Selection by maximum zone-centre phonon frequency without LO shift among crystals of space group C2/m

Which of 14 crystals of space group C2/m has a maximum zone-centre phonon frequency without LO shift of 192 cm⁻¹, within 10 cm⁻¹? The maximum zone-centre phonon frequency without LO shift is calculated with PBE+D3(BJ) in VASP, one candidate at a time. Values of mean nearest-neighbour distance for the candidates, taken from earlier calculations:

```json
[
  {"candidate": "LiAsI4", "mean nearest-neighbour distance (Å)": 2.88},
  {"candidate": "Zr3Se4S2", "mean nearest-neighbour distance (Å)": 2.61},
  {"candidate": "HgH4C4N2Cl2", "mean nearest-neighbour distance (Å)": 1.48},
  {"candidate": "CuCl2", "mean nearest-neighbour distance (Å)": 2.28},
  {"candidate": "InTe", "mean nearest-neighbour distance (Å)": 2.88},
  {"candidate": "AsPS3", "mean nearest-neighbour distance (Å)": 2.28},
  {"candidate": "SbBr3", "mean nearest-neighbour distance (Å)": 2.82},
  {"candidate": "P2S3", "mean nearest-neighbour distance (Å)": 2.19},
  {"candidate": "BiI3", "mean nearest-neighbour distance (Å)": 3.09},
  {"candidate": "ZrPtS4", "mean nearest-neighbour distance (Å)": 2.45},
  {"candidate": "ZrSnSe4", "mean nearest-neighbour distance (Å)": 2.70},
  {"candidate": "HfSeS", "mean nearest-neighbour distance (Å)": 2.57},
  {"candidate": "As2S3", "mean nearest-neighbour distance (Å)": 2.38},
  {"candidate": "AsPSe3", "mean nearest-neighbour distance (Å)": 2.47}
]
```

For crystals of space group C2/m, earlier results link a larger mean nearest-neighbour distance mostly to a lower maximum zone-centre phonon frequency without LO shift. The search uses this to choose candidates.

For AsPS3, the first candidate, the maximum zone-centre phonon frequency without LO shift is 436 cm⁻¹. Too high, hence a larger mean nearest-neighbour distance. As2S3, at 2.38 Å, gives 340 cm⁻¹. The last two results, joined by a straight line, reach the target at a mean nearest-neighbour distance of about 2.53 Å. Of the remaining crystals, HfSeS with 2.57 Å is closest. It gives 309 cm⁻¹. The result is too high, so Zr3Se4S2 follows, with a larger mean nearest-neighbour distance of 2.61 Å. It yields 303 cm⁻¹. Too high. Next is ZrSnSe4, whose mean nearest-neighbour distance is larger at 2.70 Å, giving 244 cm⁻¹. This is too high, so a crystal with a larger mean nearest-neighbour distance comes next: SbBr3, with 2.82 Å. It gives 194 cm⁻¹. With 194 cm⁻¹, SbBr3 meets the target. The search took six runs.